# Screening crystals that contain aluminium for a target band gap

Task: find which of 10 crystals that contain aluminium has a band gap of 1.6 eV, within 0.1 eV. The band gap is calculated for one candidate at a time, with PBEsol in VASP 6.6.1.

For every candidate, the mean atomic mass is known in advance. It is given below.

| candidate | mean atomic mass (u) |
|---|---|
| Na3Al2AgB2S8 (C2) | 31.8 |
| Al5SbP4 (I-4) | 38.1 |
| Al2GaInS6 (P-3m1) | 43.1 |
| AlGaPt10P2 (Pmmm) | 150.7 |
| AlGa4In2Sb7 (Imm2) | 99.1 |
| AlCuAu2 (I-4m2) | 121.1 |
| Al2NiCu2Rh3 (Fmm2) | 68.6 |
| Ti2Al5Mo (Pmm2) | 40.8 |
| Al5In3N8 (Pm) | 37.0 |
| ScAlGaInN4 (Imma) | 39.1 |

In earlier results for crystals that contain aluminium, mean atomic mass and band gap mostly move in opposite directions. A higher mean atomic mass points to a smaller band gap. The next candidate is picked on that basis.

The first run is on AlCuAu2. It gives 0.0 eV.

Too low. We choose Al2GaInS6, with a lower mean atomic mass of 43.1 u. It gives 0.9 eV.

Too low, so we look for a lower mean atomic mass. Na3Al2AgB2S8 has 31.8 u. It gives 2.5 eV.

A linear estimate puts the target at about 38.2 u in mean atomic mass. The nearest candidate left is Al5SbP4, with 38.1 u. Result: 1.3 eV.

The result is below target. We move to a lower mean atomic mass and pick Al5In3N8 (37.0 u). Result: 1.6 eV.

The target was 1.6 eV. This crystal meets it, so the search stops.